Locating a desired value of density among crystals of space group Fmm2

Which of 11 crystals of space group Fmm2 comes to a density of 2.503 g/cm³, within 0.300 g/cm³, was determined through successive r2SCAN calculations in the unnamed code, one candidate per run.

The candidates are listed below together with their known mean atomic masses.

| candidate | mean atomic mass (u) |
|---|---|
| Al3Cu2Sn | 54.46 |
| Ta3NbSi2 | 115.32 |
| ZnCu2SnSe2S2 | 66.66 |
| Ag2HgGeSe2S2 | 88.88 |
| Al3BAs2P2 | 37.94 |
| Ta3MoSi2 | 115.83 |
| Li3PSe2S2 | 34.23 |
| ZrHfTa2Si2 | 114.63 |
| Cs2PtCl3F3 | 69.36 |
| CuAg11Sn4 | 107.81 |
| WMo3N4 | 65.96 |

The choice was guided by earlier results for crystals of space group Fmm2, in which a higher mean atomic mass usually accompanied a higher density.

Starting with Ta3MoSi2, the calculation gives a density of 12.304 g/cm³.

As the value is above the target, Li3PSe2S2 is chosen next for its lower mean atomic mass of 34.23 u, and it gives 2.700 g/cm³.

Its result meets the target of 2.503 g/cm³ within the tolerance, which identifies it as the crystal sought.